At what share of P replaced by Sb would the density of ZnGeP2 (I-42d) reach 5.55 g/cm³, within 0.07 g/cm³? Calculations with r2SCAN in the unnamed plane-wave code were used to find out. Only a fixed set of settings was available for the simulations: 0, 25, 50, 75 and 100 %.

A first calculation at 50 % yielded 5.04 g/cm³. The first value was too low. Without knowing which way to move, we ran a second calculation at 0 %, which gave 4.17 g/cm³.

Drawing a straight line through the two latest results suggested about 79 %. The nearest setting, 75 %, gave 5.35 g/cm³. The change was in the right direction but too small, so 100 % was tried next and gave 5.56 g/cm³. The value was within the tolerance of the target, which ended the search after four runs.

Each run mentioned above is listed here in the order in which it was done.

| share replaced (%) | density (g/cm³) |
|---|---|
| 50 | 5.04 |
| 0 | 4.17 |
| 75 | 5.35 |
| 100 | 5.56 |